# Screening crystals that contain yttrium by mean nearest-neighbour distance

We search 12 crystals that contain yttrium for a mean nearest-neighbour distance of 2.03 Å, allowing 0.05 Å. One candidate at a time is calculated with WC in SIESTA 5.4.2. The following table gives the known mean atomic mass for every candidate.

```
candidate        mean atomic mass (u)
NaYS2 (R-3m)                    44.00
YSc2N3 (P-3m1)                  36.81
YTl (CsCl type)                146.64
Y6ZnSiN8 (Pm)                   46.18
LuYN2 (P4/mmm)                  72.97
YB6 (Pm-3m)                     21.97
Y2ScAlO6 (R3)                   34.57
YN (P4/nmm)                     51.46
YTaO4 (Cmmm)                    55.64
LuYN2 (P-3m1)                   72.97
YSc2InN4 (P2/m)                 43.71
YTlTe2 (R-3m)                  137.12
```

Earlier results for crystals that contain yttrium show that those with a higher mean atomic mass mostly have a larger mean nearest-neighbour distance. This guides the choice of the next candidate.

Starting with Y6ZnSiN8, the mean nearest-neighbour distance comes out as 2.12 Å. Above the target: the next choice is YSc2N3, with a lower mean atomic mass of 36.81 u, giving 2.29 Å. The result for YSc2N3 moved away from the target, against the rule of thumb. So the mean atomic mass is not all that counts, and the search goes on. As the result is too high, YB6 was taken next because of its lower mean atomic mass, 21.97 u, and it gives 1.82 Å. The linear estimate from the last two results places the target near a mean atomic mass of 28.60 u. The closest candidate left is Y2ScAlO6 (34.57 u), which yields 2.02 Å. Its value matches the target of 2.03 Å within the tolerance, so this is the crystal we were looking for.